The search covers 16 crystals of three elements and seeks a band gap of 3.47 eV, within 0.20 eV, using mBEEF in VASP 6.6.1 for one candidate after another. Each candidate already has a calculated formation energy from earlier work, listed here:

\begin{tabular}{lrr}
\hline
candidate & structure & formation energy (eV/atom) \\
\hline
Al2CO & P-4m2 & -1.467 \\
SiPbO4 & I-4 & -1.871 \\
ZnSiO3 & R3c & -2.212 \\
HfTi5Si4 & P4/m & -0.710 \\
AlCuS2 & P6\_3/mmc & -0.821 \\
TaNbW2 & Heusler & -0.083 \\
MgCd2Te3 & Pm & -0.712 \\
BaSr2O3 & Cmcm & -2.842 \\
IrWO4 & I4\_1md & -1.360 \\
CdSiO3 & R-3c & -2.031 \\
Zr3SnO8 & I-42m & -3.222 \\
Al2CdTe4 & P-42m & -0.568 \\
HfNbO4 & P-42\_1m & -3.199 \\
Ca2AuN & R3m & -0.841 \\
GdGaO3 & cubic perovskite & -2.695 \\
CdSiAs2 & I-42d & -0.193 \\
\hline
\end{tabular}

For crystals of three elements, earlier results link a higher formation energy to a smaller band gap in most cases. The choice of the next candidate follows this trend.

A calculation for CdSiAs2, the first candidate, gives a band gap of 1.17 eV.

The value is too low, so SiPbO4, with a lower formation energy of -1.871 eV/atom, comes next and gives 2.35 eV.

The result falls short of the target. The search moves to a lower formation energy and takes GdGaO3 (-2.695 eV/atom), which gives 2.29 eV.

The step to GdGaO3 goes the wrong way despite the rule of thumb. The formation energy guides the search only roughly. Since the value lies below the target, the search picks Zr3SnO8, whose formation energy of -3.222 eV/atom is lower. It gives 4.28 eV.

By a linear estimate, the target corresponds to a formation energy of about -3.007 eV/atom. Of the candidates left, BaSr2O3 with -2.842 eV/atom comes closest and returns 3.41 eV.

This matches the target of 3.47 eV, and the search ends after five runs.